We determine the strain along [001] under uniaxial stress at which the density of W3MoTe8 (Pm) reaches 9.36 g/cm³, within 0.01 g/cm³, using PBE+D3(BJ) calculations in VASP. Calculations are available only at 0, +0.75, +1.5 and +2.25 %.

A first run at 0 % returns 9.39 g/cm³. The value so far is too high. Since stretching a crystal usually lowers its density, the next run used +0.75 %, which gave 9.34 g/cm³. The target of 9.36 g/cm³ lies between the results for 0 % and +0.75 %, which are neighbouring settings, but neither is within the tolerance. The closer one is +0.75 %, with 9.34 g/cm³. Linear interpolation between the two reaches the target at about +0.45 %.